Which pressure brings the lattice parameter a of Na2Pb2I3Cl3 (P-4m2) to 5.622 Å, within 0.020 Å? PET-OMat-S+D3(BJ) calculations in UPET give the answer. The only available settings are 0, 0.5, 1 and 2 GPa.

First run at 0 GPa: 5.882 Å. The current result is too high. This points to 1 GPa, because pressure usually shortens the lattice parameters, and the run at 1 GPa gives 5.612 Å. With this result inside the tolerance, the search is complete. An interpolation between runs gives about 0.963 GPa for exactly 5.622 Å.